Goal: find one of 9 crystals of space group Pmm2 with a minimum optical phonon frequency of 62 cm⁻¹, within 3 cm⁻¹. Candidates are calculated one by one with PBE in SIESTA.

Earlier calculations provide the volume per atom for all candidates, as listed here.

| candidate | volume per atom (Å³) |
|---|---|
| CuPdSnBi | 21.77 |
| CrMoN2 | 9.22 |
| ZnHgTeS | 27.31 |
| AlTlAsP | 26.06 |
| LuZrHf2 | 23.82 |
| HgPbTeSe | 38.18 |
| AlGaSbN | 19.23 |
| AlGaSbP | 25.56 |
| AlGaSbAs | 27.22 |

Among crystals of space group Pmm2, a larger volume per atom mostly goes with a lower minimum optical phonon frequency. Earlier results show this, and the search uses it. First candidate: AlGaSbN. Result: 97 cm⁻¹. This is too high. So a crystal with a larger volume per atom is next: AlGaSbP, with 25.56 Å³. It gives 79 cm⁻¹. Too high. We pick a candidate with a larger volume per atom, ZnHgTeS (27.31 Å³). The result is 25 cm⁻¹. A linear estimate from the last two results gives a volume per atom of about 26.11 Å³. The closest remaining candidate is AlTlAsP, at 26.06 Å³. The result is 61 cm⁻¹. This is the one that was looked for. The search stops after four runs.